Li2NbBiO6 (R-3): the biaxial strain in the (11-20) plane at which a target band gap is reached

This page records a search for the biaxial strain in the (11-20) plane that gives Li2NbBiO6 (R-3) a band gap of 1.65 eV, within 0.01 eV. All runs were made with PBEsol in the unnamed plane-wave code. Only the settings -3, -2, -1 and 0 % can be used for the runs.

A first run at 0 % gives 1.49 eV.

Too low a value was returned by the first run, made at an extreme setting. This left settings on a single side, of which -2 % was taken next. It gave 1.60 eV.

Linear estimation from the last two runs points to about -2.9 %, so -3 % is used as the nearest setting. This yields 1.65 eV.

This result is accepted, as it falls within the tolerance of the target. The search required three runs.